Tuning the volume per atom of Al5CoCu (Cm) by biaxial strain in the (010) plane

To find the biaxial strain in the (010) plane that brings the volume per atom of Al5CoCu (Cm) to 14.46 Å³ (within 0.02 Å³), a series of PET-OMat-S calculations was run in UPET. Runs are available only at -1, -0.5, 0, +0.5 and +1 %.

Starting at 0 % yields 14.31 Å³. The value so far is too low. Since stretching a crystal usually gives it more volume, the next run moves to +1 %, which gives 14.47 Å³. The result meets the target (14.46 Å³) within tolerance. Search complete. Between the runs, interpolation puts exactly 14.46 Å³ at about +0.938 %.